## Setting the band gap of Sb2Te3 (R-3m) by varying the share of Sb replaced by Bi

The target is a band gap of 0.870 eV for Sb2Te3 (R-3m), with a tolerance of 0.030 eV. The setting to be varied is the share of Sb replaced by Bi. All runs use AK13 in VASP. Before these calculations, all structures were relaxed with r2SCAN+D3(BJ). The choice of setting is limited. A run can be made at 0, 25, 50, 75 and 100 % only.

The first run, at 0 %, gives 0.369 eV. The value from the first run is too low. That run used the outermost setting, so nothing lies further in that direction. We therefore turn to 25 %, and obtain 0.538 eV. On a linear estimate, the target lies at about 74 %. The nearest setting we can use is 75 %. There the value is 0.874 eV. That value falls within the tolerance, and the search stops here.